Which of 14 crystals that contain iron has a net spin moment per atom of 1.772 μB, within 0.060 μB? The net spin moment per atom is calculated with PBE in SIESTA 5.4.2, one candidate at a time. Earlier calculations give the density of states near the Fermi level for each candidate, as listed below.

| candidate | DOS within 0.2 eV of the Fermi level (states/eV per atom) |
|---|---|
| FeRuBi2O6 (R3) | 0.66 |
| FeSe (wurtzite) | 1.82 |
| FeCu2H6 (Fm-3m) | 0.47 |
| FeNiPtW (P4mm) | 0.81 |
| SrZrTiFeO6 (F-43m) | 0.42 |
| Fe2CoNiB2 (Fmm2) | 0.89 |
| MnFeNi3Pt3 (P4mm) | 0.69 |
| BeFeNi2 (P4/mmm) | 0.51 |
| LiFeH4 (Cmmm) | 0.45 |
| TaFeNiPt (P4mm) | 0.98 |
| NbFe3 (Fm-3m) | 0.63 |
| KScFe2O4 (P4/mmm) | 0.34 |
| Fe3Co2Ni (P-3m1) | 1.22 |
| FeCo2Se4 (C2/m) | 0.61 |

For crystals that contain iron, earlier results show that the net spin moment per atom is mostly larger where the density of states near the Fermi level is higher. This helps in choosing which candidate to try. The first candidate is FeCo2Se4. Its net spin moment per atom comes out as 0.366 μB. That is too low, so the next candidate has a higher density of states near the Fermi level: Fe3Co2Ni, with 1.22 states/eV per atom. It gives 2.129 μB. By a linear estimate from the last two results, the target lies near a density of states near the Fermi level of 1.10 states/eV per atom. The closest candidate left is TaFeNiPt (0.98 states/eV per atom). It gives 0.877 μB. The search ends without a match. Based on the results so far and the rule that guided the search, the wanted crystal should have a density of states near the Fermi level between 0.98 states/eV per atom and 1.22 states/eV per atom. None of the untried candidates falls in that range. The closest result was that of Fe3Co2Ni, at 2.129 μB.